This memo sets out a search for the biaxial strain in its plane giving MoTeSe (single layer) a mean nearest-neighbour distance of 2.6341 Å within 0.0009 Å, using PBEsol calculations in Quantum ESPRESSO. Calculations can only be run at the following settings: 0, +1.5, +3 and +4.5 %.

At 0 % the result is 2.6150 Å. The value so far is too low. Since stretching a crystal usually moves its atoms apart, the next setting is +3 %, on the side this indicates. It gives 2.6310 Å.

Still short of the target, though moving towards it. At +4.5 %, further on, the result is 2.6340 Å. The result is within tolerance of the target of 2.6341 Å, and the search closes here.